Matching a required Young's modulus within crystals that contain strontium

Among 12 crystals that contain strontium, we look for one whose Young's modulus equals 76 GPa within 7 GPa. MACE 0.3.16 calculates the Young's modulus at the MACE-MPA-0 level for one candidate at a time. Earlier calculations supply the volume per atom for every candidate. The table collects these values.

```
candidate            volume per atom (Å³)
Sr3NbAlO7 (I4mm)                    13.78
BaSrPb2O6 (Fm-3m)                   16.12
Sr2HfFeO6 (Fm-3m)                   13.06
Sr4As2O (I4/mmm)                    27.89
Sr2NbGaO6 (P4/mmm)                  13.01
Sr2ZrRuO6 (P4/mmm)                  13.78
SrTiNi2Sb2 (R3m)                    21.69
Sr3Fe2CuO6 (P4/mmm)                 14.22
BaSr3I4O2 (Cm)                      33.99
Sr2HgBi2 (Ibam)                     36.75
SrPbO3 (Cmcm)                       15.00
Sr3HfMoO7 (I4mm)                    14.64
```

Earlier results show a trend within crystals that contain strontium. A larger volume per atom mostly comes with a lower Young's modulus, which points to the next candidate.

We start with SrPbO3, which gives 131 GPa. That is too high, so the next candidate has a larger volume per atom: SrTiNi2Sb2, at 21.69 Å³. It gives 94 GPa. Above target. Next comes Sr4As2O, with a larger volume per atom (27.89 Å³), and the result is 72 GPa. That result matches the target within the tolerance, and this crystal is the one the search looks for.